This section describes a search over 12 crystals that contain indium. The target is a minimum direct gap of 1.79 eV, with a tolerance of 0.07 eV, and each minimum direct gap is computed with r2SCAN+D3(BJ) in GPAW 26.7.0, one candidate at a time. The crystal structures had been relaxed with PBEsol before these calculations. Each candidate's mean atomic mass is already available and is shown in the table.

```
candidate  structure  mean atomic mass (u)
InSb        wurtzite                   118
Al2InAs3       I-4m2                    66
AlGaInP3        P3m1                    51
AlIn3O6           Cm                    47
In2SeS        Pmn2_1                    85
AlInP2           R3m                    51
NaInTe2         R-3m                    98
GaInAsP           Pm                    73
InAlN2          P3m1                    42
GaInP2        Pmn2_1                    62
In4SbAsP2       Pmm2                    90
Al3InP4        P-4m2                    40
```

In crystals that contain indium, as earlier results show, the minimum direct gap mostly decreases as the mean atomic mass becomes higher. This served as our guide in the search.

Our first candidate, GaInAsP, gives a minimum direct gap of 0.90 eV. The last result falls short, so we go to Al3InP4, where the mean atomic mass is lower (40 u). The calculation gives 1.91 eV. The next candidate is chosen with a straight line through the last two results, which meets the target at a mean atomic mass of about 44 u. This is closest to InAlN2 (P3m1) (42 u), which gives 1.35 eV. The search is stopped at this point. Taken together, the results and the search rule place the mean atomic mass of the wanted crystal between 40 u and 42 u, with 1.79 eV as the aim. No untried candidate has a mean atomic mass inside that interval. The nearest value we obtained was 1.91 eV, for Al3InP4.